The question was which of 11 crystals of space group P-6m2 that contain molybdenum had a Debye temperature of 557.2 K, within 10.0 K. We calculated the Debye temperature one candidate at a time, with PBEsol in the unnamed plane-wave code. The table shows the mean nearest-neighbour distance of the candidates, as found in earlier calculations.

| candidate | mean nearest-neighbour distance (Å) |
|---|---|
| CrMo3N4 | 2.096 |
| TaMo3N4 | 2.162 |
| RuMoGe | 2.551 |
| Mo2AsN | 2.280 |
| NbCo6Mo | 2.454 |
| CrMoCN | 2.057 |
| Ta2MoN3 | 2.196 |
| TaMoC2 | 2.199 |
| VMo3N4 | 2.121 |
| Mo2AlC | 2.307 |
| NbMo3N4 | 2.159 |

Among crystals of space group P-6m2 that contain molybdenum, a larger mean nearest-neighbour distance had mostly gone with a lower Debye temperature in earlier results. We used this to choose. The search began with TaMo3N4, which gave 722.0 K. This was too high. We picked Mo2AlC, with a larger mean nearest-neighbour distance of 2.307 Å. The result was 587.2 K. That was too high. So a crystal with a larger mean nearest-neighbour distance came next: NbCo6Mo, with 2.454 Å. It gave 559.8 K. This was the crystal we were looking for. The search stopped.